We seek, among 9 crystals that contain molybdenum, one whose Fermi velocity is 3.5 ×10⁵ m/s within 0.1 ×10⁵ m/s, calculating the Fermi velocity of one candidate at a time with AM05 in VASP. Structures: relaxed with PBE before these calculations.

Already available for all candidates is the mean atomic mass:

| candidate | mean atomic mass (u) |
|---|---|
| NbMoN2 (R-3m) | 54 |
| TiRu2Mo (P4/mmm) | 86 |
| ZrMoN2 (R-3m) | 54 |
| NbMoCN (P3m1) | 54 |
| MoC (WC type) | 54 |
| NbMo (Cmmm) | 94 |
| HfMoN2 (P-3m1) | 76 |
| CrMoN2 (R-3m) | 44 |
| TaMoN2 (R-3m) | 76 |

The choice is guided by earlier results for crystals that contain molybdenum, in which those with a higher mean atomic mass mostly also have a higher Fermi velocity.

For ZrMoN2, the first candidate, the Fermi velocity is 4.8 ×10⁵ m/s.

Too high. Next candidate, lower in mean atomic mass: CrMoN2 (44 u), with 3.5 ×10⁵ m/s.

The result matches the target 3.5 ×10⁵ m/s, so this is the crystal looked for. The search stops after two runs.